Screening crystals that contain nitrogen by density

This part looks for a crystal among 12 crystals that contain nitrogen whose density is 5.2 g/cm³, with a tolerance of 0.4 g/cm³. Candidates are calculated one after the other with PBEsol, using VASP 6.6.1. The following table gives the mean atomic mass of all candidates, which is known beforehand.

| candidate | mean atomic mass (u) |
|---|---|
| Ta4N3 (I4/mmm) | 109.4 |
| GaInN2 (P3m1) | 53.1 |
| GeCN2 (R-3m) | 28.2 |
| BiN (CsCl type) | 111.5 |
| ZrTiN2 (P4/mmm) | 41.8 |
| RhB2N3 (P-3m1) | 27.8 |
| MoN2 (P4/mbm) | 41.3 |
| CrN (zinc blende) | 33.0 |
| ZnSn2N2 (P-4m2) | 66.2 |
| W2N (P-3m1) | 127.2 |
| HfN (Cmcm) | 96.2 |
| YN2 (P6/mmm) | 39.0 |

For crystals that contain nitrogen, previous calculations suggest that a higher mean atomic mass usually goes together with a higher density. The search made use of this trend.

1. Starting with GeCN2, the density comes out as 3.6 g/cm³.
2. The value is too low. The next choice is therefore MoN2, which has a higher mean atomic mass of 41.3 u, and its result is 8.2 g/cm³.
3. A linear estimate points to a mean atomic mass of about 32.8 u. Among the remaining crystals, CrN is closest (33.0 u). For it, 5.4 g/cm³ is found.

This result is close enough to the target of 5.2 g/cm³, so the search ends with this crystal after three runs.